**Adjusting thickness of a film with (010) faces to obtain a given mean nearest-neighbour distance for NiSi (Pmmn)**

At which thickness of a film with (010) faces does the mean nearest-neighbour distance of NiSi (Pmmn) reach 2.3205 Å, within 0.0008 Å? Calculations with PBE in Quantum ESPRESSO are used to answer this. Calculations are available at 4.9, 8.2, 11.4 and 14.7 Å and at no other settings.

Starting at 14.7 Å gives a value of 2.3341 Å. Too high a value from the first run, made at the end of the available range, leaves only one direction open. The next run therefore uses 8.2 Å and gives 2.3207 Å. Here the result agrees with the target of 2.3205 Å to within the tolerance, and the search closes after two runs.